## Setting the volume per atom of AgAuPd6Sn4 (P-3m1) by adjusting the pressure

We want the pressure at which AgAuPd6Sn4 (P-3m1) has a volume per atom of 17.975 Å³, give or take 0.040 Å³, and find it with PBE in CP2K 2026.2. Any answer must be taken from the settings that can actually be run, which are 0, 1.5, 3 and 6 GPa.

The first run, at 0 GPa, gives 18.222 Å³. The current value is too high. It is known that pressure lowers the volume per atom, so 3 GPa is the sensible next step. The run at 3 GPa gives 17.783 Å³. On a straight line through the two most recent points, the target would be met at about 1.7 GPa. The closest available setting, 1.5 GPa, gives 17.993 Å³. The result lies within the tolerance, which ends the search after three runs.